At which strain along [100] under uniaxial stress does the mean nearest-neighbour distance of LaMnZn2 (P4/mmm) hit 2.7523 Å, within 0.0010 Å? We find out by running PBEsol calculations in VASP. The settings available for runs are -3, -2, -1 and 0 %, and only those.

At 0 %, the first result is 2.7619 Å. So far the result is too high. We know that stretching a crystal usually moves its atoms apart, so that points to -1 % as the next setting. It gives 2.7524 Å. Close enough to the target of 2.7523 Å, so we are done after two runs.